We search 11 crystals of four elements for a volume per atom of 11.33 Å³, with a tolerance of 0.90 Å³. Candidates are calculated one by one using PET-OMat-S in UPET. The following table gives the known mean atomic mass for each candidate.

| candidate | structure | mean atomic mass (u) |
|---|---|---|
| ZnHgBiBr | P3m1 | 138.7 |
| ZrHfAl2Au2 | P-62m | 119.6 |
| La2YAlO6 | P4/mmm | 49.0 |
| ZrHfNb2O8 | P2/m | 48.6 |
| SrZnPF | P4/nmm | 50.7 |
| KAlC2O6 | R-3 | 18.6 |
| ZrMnInAu | P4mm | 114.5 |
| AlGa5In2As8 | Cm | 75.3 |
| Sr2ZrTiO6 | Amm2 | 41.0 |
| Bi2Sb2Te3Se3 | Cm | 128.1 |
| Al2GaIn5As8 | Pm | 81.1 |

Within crystals of four elements, earlier results show that the volume per atom is mostly larger when the mean atomic mass is higher. Candidates are chosen with this in mind.

Starting with Bi2Sb2Te3Se3, we get 33.49 Å³. Since the value is above the target, the next choice is KAlC2O6, whose mean atomic mass is lower at 18.6 u. The result is 11.87 Å³. The result matches the target of 11.33 Å³, so this is the crystal sought. The search ends after two runs.